Which of 15 crystals of space group P4/mmm that contain fluorine has an effective electron mass of 0.516 mₑ, within 0.010 mₑ? To find out, we calculate the effective electron mass for one candidate after another with PBEsol in GPAW. Below is the minimum direct gap of every candidate as obtained in earlier calculations.

```json
[
  {"candidate": "RbKZn2F6", "minimum direct gap (eV)": 5.2},
  {"candidate": "Ag4Cl3F", "minimum direct gap (eV)": 1.9},
  {"candidate": "CsGeI2F", "minimum direct gap (eV)": 0.5},
  {"candidate": "RbKHg2F6", "minimum direct gap (eV)": 2.5},
  {"candidate": "CsTlF2", "minimum direct gap (eV)": 3.3},
  {"candidate": "Cs2SnPbF6", "minimum direct gap (eV)": 1.7},
  {"candidate": "Rb2CdPbF6", "minimum direct gap (eV)": 3.3},
  {"candidate": "CsAgF2", "minimum direct gap (eV)": 1.7},
  {"candidate": "RbNaMg2F6", "minimum direct gap (eV)": 6.9},
  {"candidate": "RbKCd2F6", "minimum direct gap (eV)": 4.5},
  {"candidate": "CsKF2", "minimum direct gap (eV)": 5.2},
  {"candidate": "CsRbMg2F6", "minimum direct gap (eV)": 7.0},
  {"candidate": "CsNaF2", "minimum direct gap (eV)": 4.2},
  {"candidate": "Rb2SnPbF6", "minimum direct gap (eV)": 1.9},
  {"candidate": "LaH2F", "minimum direct gap (eV)": 2.1}
]
```

Earlier results for crystals of space group P4/mmm that contain fluorine show that those with a larger minimum direct gap mostly have a larger effective electron mass, and this guides which candidate to try next.

A first calculation for RbKCd2F6 gives an effective electron mass of 0.434 mₑ.

Below target. The next choice is RbKZn2F6, with a larger minimum direct gap of 5.2 eV. Its result is 0.425 mₑ.

For RbKZn2F6 the result went away from the target despite its minimum direct gap, a reminder that the rule of thumb is only rough. The search continues. Because the result is too low, we choose RbNaMg2F6 next, whose minimum direct gap of 6.9 eV is larger. Its value is 0.519 mₑ.

This is the crystal we were looking for, so the search ends here, after three runs.